I wanted to find the share of S replaced by Se at which MgS (rock salt) has a band gap of 2.132 eV, give or take 0.050 eV, and used PBE in the unnamed code to get there. I can only run the calculations at 0, 50, 75 and 100 %, so the answer has to come from one of those settings.

First I tried 100 %. That gives 1.772 eV. A run at one limit of the range gave a value that is too low. The search can only move inward from there. Next comes 50 %, with a result of 2.135 eV. That is within the tolerance, so I stopped there. I'd expect exactly 2.132 eV at around 50.4 %, interpolating between the runs.